Which of 12 films that contain germanium has an ionisation energy of 4.529 eV, within 0.100 eV? Calculations in GPAW with r2SCAN answer this, one candidate after another.

For each candidate, earlier calculations provide the band gap. The table collects these values.

| candidate | crystal structure | film | band gap (eV) |
|---|---|---|---|
| SiGeSn2(11-20) | P3m1 | 8.4 Å, H-capped | 1.2 |
| Si2Ge(11-20) | P3m1 | 5.8 Å, H-capped | 1.7 |
| HfGeO4(010) | Cmmm | 13.3 Å | 1.9 |
| Sc2GeTe4(100) | I-4m2 | 5.9 Å | 0.9 |
| GePb2C(11-20) | R3m | 4.0 Å | 0.6 |
| AlGeP(11-20) | P3m1 | 3.9 Å | 1.3 |
| GeO2(001) | P4_12_12 | 12.6 Å | 2.8 |
| CdGeAs2(110) | I-42d | 6.3 Å | 0.7 |
| ZnCu2GeSe2S2(010) | Pmn2_1 | 13.2 Å | 0.9 |
| SiGe(11-20) | P-6m2 | 11.7 Å, H-capped | 1.3 |
| GeTe(11-20) | R3m | 10.4 Å | 0.8 |
| Si2GeN4(010) | P2_1/m | 5.9 Å | 2.0 |

We use a rule from earlier results for films that contain germanium. In these crystals, the ionisation energy mostly rises with the band gap. So a larger band gap points to a higher ionisation energy.

The first crystal tried is Si2GeN4(010). The result is 6.377 eV. This is above the target. A smaller band gap should help. ZnCu2GeSe2S2(010) has a band gap of 0.9 eV, and its result is 5.013 eV. The result is too high. The search moves to a smaller band gap. The next candidate is GePb2C(11-20), at 0.6 eV. It yields 4.584 eV. The value meets the target of 4.529 eV. The search ends with this crystal.